This search looks for the biaxial strain in the (001) plane giving LiInO (P4/mmm) a maximum zone-centre phonon frequency without LO shift of 451.38 cm⁻¹, with a tolerance of 4.00 cm⁻¹. Each run is a SevenNet-l3i5 calculation in SevenNet 0.13.0. The set-up allows -2.25, -1.5, -0.75 and 0 % only, so any answer has to come from one of these.

First run at 0 %: 394.73 cm⁻¹.

Value too low on the first run, at the limit of the range. With only one side left to try, −1.5 % is the obvious next step. It returns 448.98 cm⁻¹. This meets the target of 451.38 cm⁻¹ to within the tolerance, and the search ends.